**Biaxial strain in the (001) plane as a handle on the band gap of AlGaIn2N4 (I-4)**

So, for AlGaIn2N4 (I-4), we're looking for the biaxial strain in the (001) plane where the band gap comes out at 0.73 eV, within 0.02 eV. Each run is a PBE+D3 calculation in CP2K 2026.2. Before guessing, remember that the setting can only be -1.5, 0, +1.5 and +3 %, because those are the runs we are able to do.

We start at 0 % and get 0.93 eV.

Too high, then. With a single point there's no telling which direction helps, so we try +3 % and get 0.68 eV.

Since 0 % and +3 % fall on opposite sides of the target, +1.5 %, which sits between them, is next. It gives 0.80 eV.

Neither +1.5 % nor +3 % gets within the tolerance, even though 0.73 eV lies between their results and they are neighbouring settings. So no setting fits. +3 % is the nearer one at 0.68 eV, and a straight-line estimate gives about +2.4 %.